Calculations with PBE+D3(BJ) in Quantum ESPRESSO serve to locate the pressure at which MgSnO2 (P4mm) reaches a lattice parameter a of 3.8143 Å, within 0.0030 Å. Runs are possible at 0, 2, 4 and 6 GPa only, so the answer has to be one of these settings.

The search begins at 0 GPa, with a result of 3.8643 Å. It is known that pressure usually shortens the lattice parameters. With the current value too high, this points to 4 GPa, and the result there is 3.8263 Å. The last two runs, joined by a straight line, point to about 5.3 GPa. The run is made at 6 GPa, the nearest available setting, with a result of 3.8141 Å. That result lies close enough to 3.8143 Å, so no further run is needed.